Among 11 crystals of three elements, you look for an effective hole mass of 2.0 mₑ, with a tolerance of 0.1 mₑ. The calculations run one by one in VASP 6.6.1 with optB86b-vdW. All calculations use geometries relaxed beforehand with r2SCAN. We start from known values. The next table gives the band gap of each candidate from earlier work.

<table>
<tr><th>candidate</th><th>structure</th><th>band gap (eV)</th></tr>
<tr><td>Tl2SeS</td><td>Ima2</td><td>0.351</td></tr>
<tr><td>Si4Ge5Sn</td><td>I-4</td><td>0.546</td></tr>
<tr><td>Zn5TeS4</td><td>I-4m2</td><td>1.022</td></tr>
<tr><td>ScInN2</td><td>Cm</td><td>1.442</td></tr>
<tr><td>SiSn3O8</td><td>P2/m</td><td>1.524</td></tr>
<tr><td>RbHO</td><td>Cmcm</td><td>3.179</td></tr>
<tr><td>Si5GeC6</td><td>P3m1</td><td>1.787</td></tr>
<tr><td>InAgS2</td><td>I-42d</td><td>0.358</td></tr>
<tr><td>HfSnO4</td><td>R-3m</td><td>2.389</td></tr>
<tr><td>MgB2H8</td><td>P4_2nm</td><td>5.391</td></tr>
<tr><td>AlIn3N4</td><td>Pm</td><td>0.392</td></tr>
</table>

The choice follows a trend from earlier results for crystals of three elements. Where the band gap is larger, the effective hole mass is mostly larger as well. You start with Si4Ge5Sn, which gives 0.1 mₑ. That is too low, so the next candidate has a larger band gap: MgB2H8, with 5.391 eV. It gives 2.0 mₑ. That matches the target of 2.0 mₑ, and the search ends after two runs.